# Selection from crystals that contain bromine for a given maximum zone-centre phonon frequency without LO shift

Which of 9 crystals that contain bromine has a maximum zone-centre phonon frequency without LO shift of 88.59 cm⁻¹, within 20.00 cm⁻¹? Maximum zone-centre phonon frequency without LO shift is calculated one candidate at a time with PBE in VASP.

Each candidate already has a calculated mean nearest-neighbour distance, listed below.

| candidate | structure | mean nearest-neighbour distance (Å) |
|---|---|---|
| K2PtBr4 | P4/mmm | 2.75 |
| NaAgBrCl | R3m | 2.85 |
| Tl2IBr | P4/mmm | 3.58 |
| In2HgAs2Br2 | C2 | 2.63 |
| CsTlHBr | P4mm | 2.79 |
| K2BrCl | R-3m | 3.25 |
| PbIBr | P4/nmm | 3.32 |
| Cs2ZrBr2F4 | P4/mmm | 2.63 |
| InTlBrCl | P4mm | 3.28 |

For crystals that contain bromine, earlier results link a larger mean nearest-neighbour distance mostly to a lower maximum zone-centre phonon frequency without LO shift, which guides the next choice.

Run 1 is Cs2ZrBr2F4, with maximum zone-centre phonon frequency without LO shift at 555.17 cm⁻¹. To bring the result down, PbIBr was tried, having a larger mean nearest-neighbour distance of 3.32 Å. It gives 109.07 cm⁻¹. The result is too high, so Tl2IBr follows, its mean nearest-neighbour distance larger at 3.58 Å. Result 85.41 cm⁻¹. This crystal meets the target of 88.59 cm⁻¹ within tolerance. Search ends.